Calculations with LDA in SIESTA were used to find the strain along [001] under uniaxial stress at which GaP (zinc blende) has a band gap of 1.37 eV, within 0.01 eV. Calculations are available only at 0, +1.5, +3 and +4.5 %.

A first calculation at 0 % yielded 1.45 eV. Starting at the limit of the range, the first run gave too high a value. The remaining settings all lie on one side of it. Of these, +3 % comes next. Its run gives 1.28 eV.

A straight line through the last two runs reaches the target at about +1.4 %. The nearest available setting is +1.5 %, which gave 1.37 eV. This meets the tolerance. In total, the search required three runs.